I looked for the biaxial strain in the (001) plane at which the density of ZrTiO4 (I-4m2) reaches 4.283 g/cm³, within 0.005 g/cm³, by calculating it with PET-OMat-S+D3(BJ) in UPET. Only -1, 0, +1 and +2 % can be used as settings.

The first run, at +1 %, gives 4.316 g/cm³.

I found the value to be too high. As stretching a crystal usually lowers its density, the next setting to try was +2 %, and it gave 4.283 g/cm³.

This falls within the tolerance, which ends the search after two runs.